# Thickness of a film with (10-11) faces and the mean nearest-neighbour distance of NaSbO3 (R-3)

We search for the thickness of a film with (10-11) faces that brings the mean nearest-neighbour distance of NaSbO3 (R-3) to 2.016 Å within 0.003 Å, using PET-MAD-S 1.6 in UPET 0.3.1. We can run calculations only at 4.5, 9, 13.5 and 18 Å.

Starting at 4.5 Å, the result is 1.982 Å.
Because the first run sits at an end of the range and falls short, the search continues on the one remaining side. Setting 13.5 Å follows and yields 2.026 Å.
With the target bracketed by 4.5 Å and 13.5 Å, the next setting is 9 Å. It returns 2.014 Å.
This is close enough to 2.016 Å to meet the tolerance, so no further runs follow.